This section looks at the mean nearest-neighbour distance of SiSnS4 (P-4m2). We look for the share of Sn replaced by Ti where it equals 2.282 Å, within 0.003 Å. All runs use PET-MAD-S 1.6+D3(BJ) in UPET. The runs are limited to 0, 25, 50, 75 and 100 %.

The first run is at 25 %. It gives 2.253 Å. That is too low. To find out which way to go, we make a second run at 75 %. The result is 2.221 Å.

The last change made the result worse. So we go to the other side, to 0 %. This gives 2.283 Å. So the target of 2.282 Å is met within the tolerance. It took three runs. To reach exactly 2.282 Å, interpolation between the runs suggests a setting of about 0.8 %.